## Finding the right share of In replaced by Al for a chosen volume per atom in In4As3P (Pm)

We look for the share of In replaced by Al that gives In4As3P (Pm) a volume per atom of 22.34 Å³, within 0.30 Å³. Each run is a PBEsol calculation in the unnamed code. Runs were possible at a fixed set of settings only. These were 0, 25, 50, 75 and 100 %.

A first calculation at 25 % gives 26.00 Å³.

That is too high. One run does not show which way to go, so we try 50 %. It gives 24.61 Å³.

Draw a straight line through the last two points. It reaches the target near 91 %. At 100 %, the nearest option, the result is 22.21 Å³.

That meets the target of 22.34 Å³. The answer is 100 %, with 22.21 Å³, found after three runs.